The minimum direct gap of 14 crystals of three elements is computed candidate by candidate at the PBE0 level in VASP until a value of 1.956 eV within 0.100 eV is obtained. The crystal structures were not relaxed in these calculations but taken from a prior relaxation with PBEsol. The table below lists the previously known mean atomic mass of each candidate.

```
candidate	mean atomic mass (u)
ZnPbO2 (P4/nmm)	76.14
ZrTiO4 (P-4m2)	33.85
LiCoO2 (R-3m)	24.47
HgPbSe2 (P3m1)	141.43
ScInN2 (P-4m2)	46.95
Ga3SbAs2 (Imm2)	80.13
TaSbO5 (Pm)	54.67
CaSnO3 (cubic perovskite)	41.36
Zn6TeS5 (P31m)	56.68
YGaN2 (P-4m2)	46.66
GaAlSb2 (P-4m2)	85.06
CsIF2 (R-3m)	74.45
VInO4 (I4_1/a)	38.29
SrTiO3 (R3m)	36.70
```

For crystals of three elements, it is known from earlier results that the minimum direct gap is mostly smaller where the mean atomic mass is higher. This relation is applied when candidates are chosen.

Calculation of the first candidate, ZrTiO4, gives 4.778 eV. A higher mean atomic mass is sought next because the value is too high, and GaAlSb2, with a mean atomic mass of 85.06 u, gives 1.905 eV. The target of 1.956 eV is thus met by this crystal, and no further candidates were examined.